**Searching crystals of space group P3m1 for a target minimum direct gap**

This section searches 15 crystals of space group P3m1 for one whose minimum direct gap is 1.89 eV, within 0.05 eV. Each candidate is calculated in turn with G0W0@PBE in VASP. All structures used here had first been relaxed with PBEsol.

The table below gives the known mean atomic mass of each candidate.

| candidate | mean atomic mass (u) |
|---|---|
| YGa2N3 | 45.1 |
| ScBiO3 | 60.4 |
| Mg2ZnCdO4 | 36.3 |
| YAlN2 | 36.0 |
| Al2GaInN4 | 36.8 |
| Al5InN6 | 27.8 |
| ZnCdSe2 | 83.9 |
| Al3InN4 | 31.5 |
| Zn4SeS3 | 54.6 |
| LiInS2 | 46.5 |
| Al2GaAs2P | 50.8 |
| MgZn2O3 | 33.8 |
| NaLi5As2 | 25.9 |
| Zn4TeSe3 | 78.3 |
| Ga3As2P | 65.0 |

Since earlier results for crystals of space group P3m1 show that those with a higher mean atomic mass mostly have a smaller minimum direct gap, the mean atomic mass of each candidate offered a guide to where its minimum direct gap would lie.

The search starts with YAlN2, which gives a minimum direct gap of 3.40 eV. The result lies above the target. The next candidate therefore has a higher mean atomic mass: ZnCdSe2, at 83.9 u, which gives 1.59 eV. A straight line through the last two results puts the target at a mean atomic mass of about 76.0 u. Of the candidates left, Zn4TeSe3 comes nearest (78.3 u), and it gives 1.41 eV. The rule of thumb does not hold for Zn4TeSe3, whose result moved away from the target. Other factors besides the mean atomic mass play a part, and the search goes on. With the value too low, a candidate with a lower mean atomic mass follows. ScBiO3, whose mean atomic mass is 60.4 u, gives 1.92 eV. This is the crystal sought, since its result meets the target of 1.89 eV.